This part of the work searches over biaxial strain in the (10-10) plane for Se (P3_221) until its maximum zone-centre phonon frequency without LO shift matches 201.48 cm⁻¹ to within 0.40 cm⁻¹, using PBE+D3(BJ) calculations in VASP 6.6.1. We can carry out the calculations at -1.6, -0.8, 0, +0.8 and +1.6 %, and at no other settings.

At 0 %, the starting point, the result is 202.85 cm⁻¹. That is too high, and one run doesn't tell us which way to go, so we tried +0.8 % next. It gives 201.52 cm⁻¹. This meets the target of 201.48 cm⁻¹ within the tolerance, and the search is finished.